**Crystals of space group P-6m2 that contain tellurium: selection by density**

The task is to find, among 13 crystals of space group P-6m2 that contain tellurium, one with a density of 5.41 g/cm³ to within 0.20 g/cm³. Candidates are calculated one by one with optB88-vdW in SIESTA 5.4.2.

The known mean atomic masses of the candidates are as follows.

\begin{tabular}{lr}
\hline
candidate & mean atomic mass (u) \\
\hline
La2BeP2Te & 79.40 \\
MoTeSe & 100.84 \\
La2ZnP2Te & 88.79 \\
La2MgP2Te & 81.95 \\
WMoTe4 & 131.70 \\
ZrNbTe2S2 & 83.91 \\
La2CdP2Te & 96.63 \\
WTeSe & 130.14 \\
CdSnTe2 & 121.58 \\
Mn2TeS & 67.38 \\
ZrSnTe2S2 & 88.21 \\
ZrWTe2S2 & 99.06 \\
GaInTe2 & 109.94 \\
\hline
\end{tabular}

Earlier results for crystals of space group P-6m2 that contain tellurium show that those with a higher mean atomic mass mostly have a higher density. This guides the choice of candidate. Starting with La2CdP2Te, one obtains 4.60 g/cm³. With the result below the target, GaInTe2 follows, having a mean atomic mass of 109.94 u, which is higher. Its result is 5.36 g/cm³. The result falls within the tolerance of the target, so this is the crystal being sought.